The candidates are 15 crystals that contain tin. The goal is a band gap of 1.08 eV, within 0.10 eV. Each candidate is calculated separately with SCAN in VASP. The crystal structures were relaxed beforehand with PBEsol. Each candidate's mean atomic mass is available before the search starts. The values are as follows.

| candidate | structure | mean atomic mass (u) |
|---|---|---|
| HfSn | Pnma | 149 |
| Y2Re4GeSnC2 | Amm2 | 114 |
| Zn2GeSnN4 | Pc | 47 |
| Hf3TiNi4Sn4 | P-43m | 108 |
| HfSi2SnO8 | I-4m2 | 40 |
| HfTiSnPbO6 | F-43m | 65 |
| Hf5CoSn3 | P6_3/mcm | 145 |
| Zn4Si2GeSnN8 | P1 | 39 |
| Si4SnC5 | R3m | 29 |
| ZrHfSnSe6 | P3m1 | 96 |
| Ge3Sn3N8 | Imm2 | 49 |
| Ba2SnPbO6 | P4/mmm | 70 |
| Hf5CuSn3 | P6_3/mcm | 146 |
| SrCaSnPbO6 | I-4 | 55 |
| Sc2ZnSnO6 | P-6m2 | 37 |

For crystals that contain tin, earlier results show a trend. Where the mean atomic mass is higher, the band gap is mostly smaller. The choice of candidates follows this trend. Candidate one is Ba2SnPbO6. It yields 0.00 eV. Since the value is too low, the next crystal needs a lower mean atomic mass. Si4SnC5 has a mean atomic mass of 29 u. Its calculated value is 1.03 eV. Si4SnC5 gives 1.03 eV. This meets the target of 1.08 eV. The search took two runs.